# Screening crystals of space group R-3 by maximum zone-centre phonon frequency without LO shift

Using PBE in VASP 6.6.1, the maximum zone-centre phonon frequency without LO shift was calculated for one candidate at a time, to find which of 11 crystals of space group R-3 reaches 753.7 cm⁻¹, within 20.0 cm⁻¹. Below, each candidate is listed with its bulk modulus as found in earlier calculations.

| candidate | bulk modulus (GPa) |
|---|---|
| W3MoO12 | 172 |
| Li2TaAsO6 | 163 |
| ZnSiO3 | 181 |
| Li2WGeO6 | 162 |
| AlInS3 | 81 |
| ZnGeCl6 | 27 |
| Li2TaPO6 | 185 |
| Zr8O13 | 144 |
| MgSnO3 | 142 |
| Li2TaSbO6 | 150 |
| LiTaO3 | 84 |

Within crystals of space group R-3, the bulk modulus and the maximum zone-centre phonon frequency without LO shift have mostly risen together in earlier results: a higher bulk modulus, a higher maximum zone-centre phonon frequency without LO shift. That helps decide where to look. The search begins with MgSnO3, which gives 598.9 cm⁻¹. That is too low, so a crystal with a higher bulk modulus comes next: ZnSiO3, with a bulk modulus of 181 GPa. It gives 750.3 cm⁻¹. This crystal meets the target of 753.7 cm⁻¹ and is the one we wanted. The search took two runs.